Goal for SrTi2SnS6 (P4/mmm): find the pressure at which its lattice parameter c reaches 9.33 Å, within 0.01 Å. We calculate this with MACE-MPA-0 in MACE 0.3.16. The available settings are limited to 0, 2, 4 and 6 GPa, and the answer must be sought among these.

Run 1 at 0 GPa gives 9.46 Å. 2 GPa is the next setting to try, since the current value is too high and pressure usually shortens the lattice parameters. It comes out at 9.39 Å. From a straight line through the two latest results, the target should be near 3.7 GPa. At 4 GPa, the closest option, the result is 9.33 Å. That is within the tolerance, so the search stops here after three runs.